# Tuning the volume per atom of InCuO (Cmme) by pressure

The question here is which pressure gives InCuO (Cmme) a volume per atom of 15.58 Å³, within 0.10 Å³. We calculate the volume per atom with PBEsol, using VASP. Our runs are limited to the settings 0, 2.5, 5 and 7.5 GPa.

The first run, at 0 GPa, gives 17.02 Å³.

So far the result is too high. We know that pressure lowers the volume per atom. This points to 2.5 GPa, which yields 15.63 Å³. The search stops here, with two runs in total, because this value matches 15.58 Å³ closely enough.